The objective was a strain normal to the plane of 0.39 % (tolerance 0.08 %) for Mg3BN3 (P4/mmm), adjusted through the biaxial strain in the (001) plane. Runs were done in SIESTA with PBEsol. The calculations could be set up at -2, -1, +1 and +2 % and at no other settings.

The search started at +1 %, which gave -0.42 %. The last result was too low. The next setting, -1 %, was chosen on the side indicated by the fact that a crystal that is stretched in a plane usually gets thinner across it. It gave 0.41 %. That value lay within the tolerance, and the search was closed.